Finding the strain along [100] under uniaxial stress that gives Si3Sn (P-4m2) a chosen volume per atom

Which strain along [100] under uniaxial stress gives Si3Sn (P-4m2) a volume per atom of 23.864 Å³, within 0.010 Å³? To find out, we calculate the volume per atom with GFN1-xTB in tblite 0.8.0 at several settings. The choice is restricted to -2.4, -1.6, -0.8 and 0 %, since these are the only settings at which a run can be made.

The first run, at 0 %, gives 24.096 Å³. So far the value is too high. Physics gives a clear hint here: stretching a crystal usually gives it more volume. Following that hint, we move to -0.8 % and obtain 24.024 Å³. By a straight-line estimate from the two latest runs, we need about -2.58 %. The closest setting is -2.4 %, which gives 23.858 Å³. The search is finished, since this value is close enough to 23.864 Å³. It took three runs.